Which biaxial strain in the (110) plane brings the phonon-limited electron mobility at 300 K in the strained plane of GaN (zinc blende) to 2025.01 cm²/(V s), within 20.00 cm²/(V s), was established by successive r2SCAN calculations with VASP. Mobilities combine HSE06 bands (VASP) with GGA electron–phonon couplings (Quantum ESPRESSO). Only the settings -3, -2, -1 and 0 % can be examined, as the runs are restricted to these values.

The value obtained at 0 %, the starting point, is 2088.63 cm²/(V s). With the first run placed at one end of the range of settings and its result too high, the remaining candidates all lay on one side, and the following run, at -1 %, gave 2029.61 cm²/(V s). This lies within the tolerance, and the search ended there.